## Finding the pressure that gives Re (hcp) a chosen density

For Re (hcp), which pressure gives a density of 21.536 g/cm³, to within 0.020 g/cm³? Calculations with PBEsol, run in VASP, will tell us. The set of available settings is limited to 0, 2, 4, 6 and 8 GPa.

At 0 GPa, the first calculation gives 21.237 g/cm³.
The value so far is too low. Since pressure raises the density, the next setting should be 4 GPa, which gives 21.445 g/cm³.
A straight line through the last two runs reaches the target at about 5.8 GPa. The nearest available setting is 6 GPa, which gives 21.546 g/cm³.
The target of 21.536 g/cm³ is met within the tolerance, and the search ends here.